Searching among point defects in crystals that contain bismuth for a given defect formation energy

The search looks among 10 point defects in crystals that contain bismuth for one with a defect formation energy of 4.747 eV, to within 0.100 eV. Candidates are calculated one after the other with PBE+D3(BJ) in Quantum ESPRESSO. Earlier calculations give the maximum shift of a host atom of each candidate, as listed below.

```
candidate,crystal structure,defect,max. shift of a host atom (Å)
BiF5,I4/m,"Bi vacancy, cell of 23 atoms",2.225
Bi2SbTe3,P3m1,"Bi vacancy (site 2 of 4), cell of 35 atoms",0.220
Bi4Se3,R-3m,"Bi vacancy (next to 6 Se), cell of 27 atoms",0.305
BiSbTe3,R-3m,"Bi vacancy, cell of 29 atoms",0.452
BiSeBr,Pnma,"H interstitial, cell of 25 atoms",0.494
PbBi4Te7,P-3m1,"Pb-on-Bi antisite (site 1 of 2), cell of 36 atoms",0.045
BiSb3Te6,R3m,"Te vacancy (site 6 of 6), cell of 29 atoms",0.331
LiBiO2,Pmm2,"O vacancy (next to 2 Li), +4.5% biaxial strain in the (100) plane, cell of 31 atoms",0.307
BiTe,P-3m1,"C interstitial, cell of 37 atoms",0.677
Bi5SbTe5Se,P3m1,"Bi vacancy (site 1 of 5), cell of 35 atoms",0.209
```

In earlier results for point defects in crystals that contain bismuth, maximum shift of a host atom and defect formation energy have mostly risen together, a larger maximum shift of a host atom going with a higher defect formation energy. This helps decide which candidate to try. Starting with the Bi vacancy in Bi2SbTe3, the defect formation energy comes out at 2.069 eV. To bring the value up, a crystal with a larger maximum shift of a host atom is chosen: the C interstitial in BiTe, at 0.677 Å. It gives 4.803 eV. This is the crystal the search was looking for, found after two runs.